For CuI (zinc blende), the share of I replaced by Cl is sought at which the density equals 5.8 g/cm³ within 0.1 g/cm³. The search uses LDA as implemented in SIESTA. Only the settings 0, 25, 50, 75 and 100 % are available for these runs.

The first run, at 75 %, gives 5.1 g/cm³.

Since the result falls short of the target and one run alone cannot indicate the direction, a second run at 50 % is made. This gives 5.5 g/cm³.

Fitting a straight line to the last two results puts the target at roughly 31 %. The closest setting that can be used is 25 %, and it gives 5.8 g/cm³.

With this the target of 5.8 g/cm³ is met to within tolerance, and no further runs are needed.